Which of the tin-doped crystals that contain silicon has the wanted substitution energy

Candidates are 9 tin-doped crystals that contain silicon. Want substitution energy at 3.20 eV, within 0.20 eV. r2SCAN+rVV10 in the unnamed plane-wave code, one at a time. Below is the change in volume per atom for every candidate, taken from earlier calculations.

```
candidate   crystal structure                      defect  change in volume (%)
SiN2                     Pa-3  Sn-doped, cell of 48 atoms                   2.9
ScGaSiGeO7                 P1  Sn-doped, cell of 44 atoms                   2.3
ZnSiN2                 Pna2_1  Sn-doped, cell of 32 atoms                   3.5
SiBi4Te7                P-3m1  Sn-doped, cell of 48 atoms                  -0.8
NiSi                     Pnma  Sn-doped, cell of 32 atoms                   2.5
CoSi2                fluorite  Sn-doped, cell of 24 atoms                   6.8
ZnCu2SiTe4              I-42m  Sn-doped, cell of 32 atoms                   1.9
FeSi                CsCl type  Sn-doped, cell of 32 atoms                   3.0
TiFe4Si3               P4/mmm  Sn-doped, cell of 32 atoms                   2.7
```

For tin-doped crystals that contain silicon, a larger change in volume per atom mostly goes with a higher substitution energy. That is from earlier results. We use it to pick the next candidate.

Started with Sn-doped ZnSiN2. Got 4.18 eV. The value is too high. With a smaller change in volume per atom of 2.3 %, Sn-doped ScGaSiGeO7 is next and gives 0.54 eV. Linear estimate for change in volume per atom: 3.2 %. Sn-doped FeSi is closest among those left, with 3.0 %. Value 3.26 eV. So this crystal meets the target of 3.20 eV. Search finished after three runs.